### Searching among crystals of four elements for a prescribed effective electron mass

The question is which of 11 crystals of four elements has an effective electron mass of 0.198 mₑ, to within 0.040 mₑ. The effective electron mass is calculated for one candidate at a time with VASP at the r2SCAN level.

The band gap of every candidate is already known from previous calculations. The values are as follows.

```
candidate,band gap (eV)
Y2Sc3In3N8 (Pm),1.29
Y2GaInO6 (R3),3.47
Al3SbAsP (P3m1),0.79
CsRbPt3S4 (Cmmm),1.73
Si2GeSnO8 (Cmmm),3.40
MgCdHg2Se4 (Pmm2),0.58
Li4SeSO8 (P-1),5.26
Ga3In3AsP5 (P3m1),1.02
MgAg2GeSe4 (I-4),0.97
HfSiSn2O8 (R3m),3.55
Mg2GeSnO6 (C2/m),3.13
```

Which candidate to try is decided with reference to crystals of four elements, for which earlier work shows that a larger band gap is mostly accompanied by a larger effective electron mass. For Ga3In3AsP5, the first crystal calculated, the effective electron mass is 0.084 mₑ. This is too low, so a crystal with a larger band gap is taken next: CsRbPt3S4, whose band gap is 1.73 eV. It gives 1.006 mₑ. To lower the result, a candidate with a smaller band gap is needed, and Y2Sc3In3N8 (1.29 eV) is calculated next, giving 0.309 mₑ. Taken together, the results so far and the rule that guided the search require the sought crystal to have a band gap between 1.02 eV and 1.29 eV, yet none of the candidates still untried falls within that interval. The closest result, 0.309 mₑ, was that of Y2Sc3In3N8.